## Finding the share of Sc replaced by Al that gives Sc3InN4 (R-3m) a target band gap

Using PBEsol in VASP 6.6.1, we looked for the share of Sc replaced by Al at which the band gap of Sc3InN4 (R-3m) equals 0.83 eV to within 0.10 eV. The calculations can only be carried out at 0, 33.3, 66.7, 83.3 and 100 %, so the answer has to come from among these settings.

The first run, at 83.3 %, gives 2.13 eV. That is above the target. To see which way the value moves, we also ran at 33.3 % and obtained 0.87 eV. The result is within the tolerance, which completes the search after two runs.